### Search over pressure for a given basal-plane phonon-limited resistivity at 300 K of Mg (hcp)

The question is at which pressure the basal-plane phonon-limited resistivity at 300 K of Mg (hcp) comes to 3.45 μΩ cm, within 0.04 μΩ cm. The runs use r2SCAN in the unnamed plane-wave code. Runs are possible only at 0, 2, 4, 6 and 8 GPa.

Start at 0 GPa. The run gives 4.32 μΩ cm. The value from the first run is too high. That run used an extreme setting, so only one direction is left. We take 4 GPa next. The result is 3.79 μΩ cm. Drawing a straight line through the last two results points to about 6.6 GPa. The next run is at 6 GPa, the nearest possible. It gives 3.61 μΩ cm. The last two runs define a straight line. It meets the target near 7.8 GPa. The closest setting is 8 GPa, which gives 3.45 μΩ cm. This is within the tolerance. The search ends.